### How the biaxial strain in the (0001) plane controls the density of TiSe2 (CdI2 type)

We want the biaxial strain in the (0001) plane at which TiSe2 (CdI2 type) has a density of 5.44 g/cm³, give or take 0.01 g/cm³. To find it we run PBE+D3(BJ) calculations with VASP. Now, runs can be done at -1.5, -0.75, 0, +0.75 and +1.5 %, but not at any other setting.

First we try 0 %. That gives 5.56 g/cm³. What we have so far is too high. Physics helps here: stretching a crystal usually lowers its density. Following that, the next setting is +1.5 %, and it gives 5.44 g/cm³. This lands close enough to 5.44 g/cm³, so we are done after two runs.